This search runs through 11 crystals that contain magnesium, one calculation at a time, until one has a band gap of 1.04 eV, within 0.10 eV. All calculations use r2SCAN in VASP. These calculations start from structures that had already been relaxed, using PBE rather than the method applied here. Each candidate comes with a known mean atomic mass, as listed here.

| candidate | structure | mean atomic mass (u) |
|---|---|---|
| MgMnSO | Cm | 32 |
| Mg2ZrSiO6 | R3 | 26 |
| MgSnN2 | P-6m2 | 43 |
| MgZn2O3 | Ama2 | 34 |
| MgPdF4 | Cmmm | 34 |
| Mg3Ag | P6_3/mmc | 45 |
| MgZnO2 | Pmc2_1 | 30 |
| MgCdWMoO8 | P2 | 45 |
| MgCr4S8 | R3m | 38 |
| MgMn6Sn6 | P6/mmm | 82 |
| MgSeO4 | Cmcm | 28 |

Previous results for crystals that contain magnesium point to a pattern. Those with a higher mean atomic mass tend to have a smaller band gap, and this pattern steers the search. For MgZnO2, tried first, the band gap is 2.54 eV. To bring the value down toward the target, we take MgSnN2, with a higher mean atomic mass of 43 u. Its result is 0.00 eV. A linear estimate from the two latest results suggests a mean atomic mass of roughly 38 u. Among those not yet tried, MgCr4S8 is nearest, with 38 u. Its result is 0.00 eV. To bring the value up toward the target, we take MgMnSO, with a lower mean atomic mass of 32 u. Its result is 0.98 eV. The target of 1.04 eV has now been reached closely enough, and this crystal ends the search after four runs.